Which of 9 crystals of three elements has an extinction coefficient at 193 nm of 1.951, within 0.050? The extinction coefficient at 193 nm is calculated with r2SCAN+rVV10 in VASP, one candidate at a time. Earlier calculations give the band gap of each candidate:

```
candidate  structure  band gap (eV)
SnPb5O8          P-1            2.8
Lu3ScSb4       Pm-3m            0.0
GeSnO3           R-3            3.0
Cd3HgS4        Pm-3m            0.0
Ga2TeS2       I4_1md            2.4
HgGeSe          P3m1            0.0
ZnGeSe          P3m1            0.0
Ga2PN           Amm2            0.2
Ge3SnO6           R3            3.2
```

Earlier results for crystals of three elements show that those with a larger band gap mostly have a lower extinction coefficient at 193 nm. This guides the choice among the candidates. Starting with GeSnO3, the result is 0.646. The value is too low. With a smaller band gap of 0.0 eV, Lu3ScSb4 is next and gives 2.050. A straight line through the two latest results gives about 0.2 eV for the band gap. The nearest candidate left, Ga2PN at 0.2 eV, gives 2.157. The result for Ga2PN moved away from the target, against the rule of thumb, so the band gap is not all that counts. Since the value lies above the target, Ga2TeS2 is chosen next for its larger band gap of 2.4 eV. It yields 1.936. The result lies within the tolerance, so this crystal is the one sought. The search took four runs.